The task is to find the share of Sb replaced by As at which YSb (rock salt) has a Drude plasma energy of 2.477 eV, within 0.010 eV. Each trial is a PBE calculation in VASP 6.6.1. Runs are available at 0, 33.3, 66.7 and 100 % only, so the answer must be sought among these settings.

At 0 % the calculation gives 2.520 eV. The opening run, at an extreme setting, gave too high a value. That leaves settings on a single side. Next is 33.3 %, with a result of 2.472 eV. That result is close enough to the target of 2.477 eV, and the search ends after two runs. To hit 2.477 eV exactly, interpolation between the runs points to a setting of about 29.8 %.